### Screening films that contain sulfur by work function

One of 10 films that contain sulfur is to be found whose work function is 4.2 eV, to within 0.1 eV. PBEsol calculations in Quantum ESPRESSO treat one candidate at a time.

Known mean nearest-neighbour distances of the candidates, from earlier calculations:

| candidate | crystal structure | film | mean nearest-neighbour distance (Å) |
|---|---|---|---|
| VS2(100) | rutile | 11.3 Å | 2.237 |
| Ti3S4(0001) | P6_3/m | 6.7 Å | 2.328 |
| CuS2(001) | Pa-3 | 8.6 Å | 2.146 |
| Ba2TiNbS6(10-10) | P-3m1 | 5.8 Å | 2.567 |
| Pb2SeS(11-20) | R-3m | 10.6 Å | 2.854 |
| Hf2S(10-10) | P6_3/mmc | 8.7 Å | 2.545 |
| NbVS4(010) | Cmmm | 12.4 Å | 2.300 |
| VBS4(100) | I-4 | 12.6 Å | 1.944 |
| Zr2CS(11-20) | P6_3/mmc | 8.5 Å | 2.317 |
| TaInS2(11-20) | P-6m2 | 8.2 Å | 2.511 |

Earlier results for films that contain sulfur show that those with a larger mean nearest-neighbour distance mostly have a smaller work function. This guides the choice. The search starts with Hf2S(10-10), which gives 4.0 eV. Too low, so next a crystal with a smaller mean nearest-neighbour distance: TaInS2(11-20), at 2.511 Å. It gives 4.2 eV. This crystal meets the target 4.2 eV, and the search ends.